### Which of the crystals that contain silicon has the wanted density

Among 15 crystals that contain silicon, which has a density of 2.46 g/cm³? We accept a deviation of 0.30 g/cm³. The density comes from PBEsol calculations in VASP, one candidate at a time.

The mean atomic mass of every candidate is known in advance. It is listed below.

| candidate | mean atomic mass (u) |
|---|---|
| Ti3Pt3Si2Ge (P-62m) | 95.3 |
| ScCo2Si2 (I4/mmm) | 43.8 |
| CoPtSi2 (P4/mmm) | 77.5 |
| TiPdIr2Si4 (Pm) | 81.4 |
| ZnSiSbAs (I2_12_12_1) | 72.5 |
| Co3NiSi2 (Pm) | 48.6 |
| CoNiSiGe (Pm) | 54.6 |
| NdAu2Si2 (I4/mmm) | 118.9 |
| Si7C (P-4m2) | 26.1 |
| Si5GeSn2 (P-42m) | 56.3 |
| Zr2HfSi2GeN8 (Cm) | 43.0 |
| NiPd2PtSiGe3 (Pm) | 89.1 |
| ZrCu2SiO6 (R3) | 34.2 |
| Hf2SiGe3N8 (R-3m) | 51.1 |
| Ag2HgSiTe3O (Cm) | 105.4 |

In crystals that contain silicon, a higher mean atomic mass tends to come with a higher density. Earlier results show this, and it steers the next pick.

1. The first calculation, for Si5GeSn2, gives a density of 3.96 g/cm³.
2. The value is too high. Next comes Zr2HfSi2GeN8, whose mean atomic mass is lower, at 43.0 u. It gives 6.09 g/cm³.
3. With Zr2HfSi2GeN8, the value moved away from the target. So the mean atomic mass does not settle the result by itself. We keep searching. We need to come down, so we choose Si7C, whose mean atomic mass is lower, at 26.1 u. This gives 2.51 g/cm³.

That matches the target of 2.46 g/cm³. The search ends here.